At which share of In replaced by Al does the mean nearest-neighbour distance of GaIn3P4 (Pm) come to 2.4107 Å, within 0.0050 Å? Calculations with SCAN in VASP are used to answer this. Calculations are available only at the following settings: 0, 33.3, 66.7 and 100 %.

A first calculation at 0 % gives 2.4560 Å.

With the first value too high at an end of the available range, all remaining settings lie on one side of it. Next comes 66.7 %, at which the result is 2.3789 Å.

Drawing a straight line through the last two results gives about 39 % for the target. The run is made at 33.3 %, the nearest available setting, and yields 2.4079 Å.

The result agrees with the target of 2.4107 Å within the tolerance, so the search stops here.